Finding the share of S replaced by Se at which BaS (rock salt) reaches a target band gap

For BaS (rock salt), we look for the share of S replaced by Se that brings the band gap to 2.071 eV, within 0.010 eV. The runs are done with PBE in VASP 6.6.1. Runs can only be done at 0, 25, 50, 75 and 100 %. Nothing in between is available.

A first run at 50 % gives a value of 2.105 eV. This is too high, and a single run does not show which way to go. A second run at 75 % gives 2.064 eV. This meets the tolerance, which ends the search after two runs. Between the runs, interpolation gives about 70.7 % as the point of exactly 2.071 eV.